**Strain along [0001] under uniaxial stress needed for a given band gap in AlFeBi2O6 (R3)**

Which strain along [0001] under uniaxial stress gives AlFeBi2O6 (R3) a band gap of 3.19 eV, within 0.01 eV? Runs with HSEsol in VASP 6.6.1 settle it. Before these calculations, each structure was relaxed with PBEsol. Runs are possible only at the following settings: -3, -1.5, 0, +1.5 and +3 %.

Starting at 0 % gives 3.16 eV. The value is below the target. With one run the direction is unknown, so a second run follows at +3 %. It gives 3.21 eV.

A straight line through the last two runs reaches the target at about +1.8 %. The nearest available setting is +1.5 %, which gives 3.19 eV. Close enough to the target. Search finished after three runs.